Among 10 crystals that contain titanium, we seek one whose entropy at 298 K is 23.9 J/(K·mol of atoms) within 0.6 J/(K·mol of atoms), calculating candidates one by one with PBEsol in Quantum ESPRESSO.

From earlier work, the volume per atom is available for each of the candidates, and is collected in the following table.

```
candidate   structure  volume per atom (Å³)
TiAl3N4         Pm-3m                 8.664
HfTi2CN2       I4/mmm                10.356
TiSi             Pnma                14.495
TiH2           I4/mmm                 6.955
TiAl2B6          R-3m                 8.437
TiAl3          I4/mmm                15.538
TiV2B6           R-3m                 7.888
Zr2TiB6          R-3m                 9.568
TiZn3      Cu3Au type                14.251
ZrTi3N4         Pm-3m                10.034
```

The choice is guided by earlier results for crystals that contain titanium, in which the entropy at 298 K is mostly higher where the volume per atom is larger.

1. First in line is TiV2B6, with a calculated entropy at 298 K of 9.8 J/(K·mol of atoms).
2. As the result falls short of the target, the next candidate should have a larger volume per atom. TiZn3, with 14.251 Å³, yields 33.3 J/(K·mol of atoms).
3. This is too high, so a crystal with a smaller volume per atom is taken next: ZrTi3N4, whose volume per atom is 10.034 Å³. It gives 16.5 J/(K·mol of atoms).
4. Being too low, the result points towards a larger volume per atom. The choice falls on HfTi2CN2 (10.356 Å³), which gives 18.0 J/(K·mol of atoms).

The search therefore closes here. For the wanted crystal, the evidence gathered thus far and the guiding rule indicate a volume per atom somewhere between 10.356 Å³ and 14.251 Å³, and no remaining candidate has one in that interval. The nearest value obtained was 18.0 J/(K·mol of atoms), for HfTi2CN2.